### Which of the crystals that contain arsenic reaches a given estimated Vickers hardness

This part of the data set asks which of 11 crystals that contain arsenic has an estimated Vickers hardness of 4.00 GPa, within 0.10 GPa. The estimated Vickers hardness is calculated for one candidate at a time with PET-OMAD-S in UPET.

For each candidate, the bulk modulus is already known from previous calculations. These values are listed below.

```
candidate	bulk modulus (GPa)
AlGaIn2As3P (Cm)	62
GaIn3As3P (R3m)	58
Al2AsP (I-42d)	76
Al2BAsP2 (Imm2)	94
AlIn5Sb4As2 (P3m1)	46
Ga2In5As7 (R3m)	54
AlIn2AsN2 (I-4m2)	111
Ga3InAsP3 (P3m1)	69
Ga3SbAs2 (P3m1)	56
AlIn4As3P2 (Cm)	61
In3SbAs2 (P3m1)	47
```

Within crystals that contain arsenic, previous results show a link between the two properties: a higher bulk modulus mostly means a higher estimated Vickers hardness. The next candidate is chosen with this in mind. For the first candidate, In3SbAs2, the calculation gives 3.28 GPa. That is below the target. The next candidate therefore has a higher bulk modulus: Ga3SbAs2, at 56 GPa, which gives 5.15 GPa. Too high, so the next choice is Ga2In5As7, whose bulk modulus is lower (54 GPa). The result is 3.99 GPa. This crystal meets the target of 4.00 GPa, which ends the search.